Question: at which share of Te replaced by Se does the effective hole mass of Mo4Te5S3 (Pm) reach 1.09 mₑ, within 0.02 mₑ? I answer it with rev-vdW-DF2 calculations in Quantum ESPRESSO 7.5. The settings available to me are 0, 20, 60, 80 and 100 %, and no others.

Run 1, at 0 %, gives 1.76 mₑ. Result of the first run too high, and that run used the extreme setting at its end of the range. So I can only move one way. 20 % gives 1.53 mₑ.

The linear estimate from the last two runs is about 58 %. Nearest setting available: 60 %. Result: 1.15 mₑ. The step went the right way but fell short. At 80 %, further on, I get 1.09 mₑ. The result matches the target of 1.09 mₑ closely enough, so I end the search.